The aim here is to find the pressure at which Hg4Sn2TeS5 (P3m1) attains a lattice parameter c of 19.736 Å, to within 0.010 Å. The answer comes from calculations with MACE-MPA-0, run in MACE. Within this study, a crystal can be computed at 0, 0.5, 1 and 2 GPa only.

Starting at 0.5 GPa gives a value of 19.791 Å. It is well established that pressure usually shortens the lattice parameters. As the current result was too high, the setting 2 GPa was the sensible next choice, and it returned 19.621 Å. The two latest results, joined by a straight line, suggest about 0.99 GPa. At 1 GPa, the closest available value, the calculation gives 19.732 Å. That is close enough to the target of 19.736 Å, so the search stops after three runs.